The aim is to find, among 12 crystals of space group P-4m2, a crystal whose band gap is 1.56 eV to within 0.10 eV. Candidates are calculated one after another using PBE in Quantum ESPRESSO. Values of the mean nearest-neighbour distance, known from earlier calculations, are listed for all candidates below.

```
candidate   mean nearest-neighbour distance (Å)
LaTaO4                                   2.1612
AgInTe2                                  2.8212
Zr2NiPtGe2                               2.5885
ZrTiO4                                   1.9891
Zn3CdTe2S2                               2.5248
MgZnS2                                   2.3921
Cd3HgS4                                  2.5738
GaSbAs2                                  2.6001
La2AgPbSb4                               3.2264
InCuTe2                                  2.6763
Fe2Co3Cu3                                2.5036
AlInP2                                   2.4433
```

Earlier results for crystals of space group P-4m2 show that those with a larger mean nearest-neighbour distance mostly have a smaller band gap. This relation guides the choice of the next candidate.

Cd3HgS4 is calculated first. Its band gap is 0.55 eV. The value lies below the target. Moving to a smaller mean nearest-neighbour distance, the next choice is LaTaO4 (mean nearest-neighbour distance: 2.1612 Å), with the result 2.08 eV. Drawing a straight line through the last two points gives a mean nearest-neighbour distance of approximately 2.3014 Å. Among the candidates not yet calculated, MgZnS2 (2.3921 Å) is nearest, and it gives 2.56 eV. Against expectation, MgZnS2 gives a value further from the target. Mean nearest-neighbour distance evidently does not decide the outcome alone, and the search proceeds. Being too high, the last result points to a larger mean nearest-neighbour distance. Zn3CdTe2S2, with 2.5248 Å, is calculated next and gives 0.77 eV. On a linear estimate from the last two results, a mean nearest-neighbour distance of roughly 2.4662 Å is required. The nearest remaining candidate is AlInP2, at 2.4433 Å, which yields 1.56 eV. This candidate satisfies the target within the tolerance, which completes the search after five runs.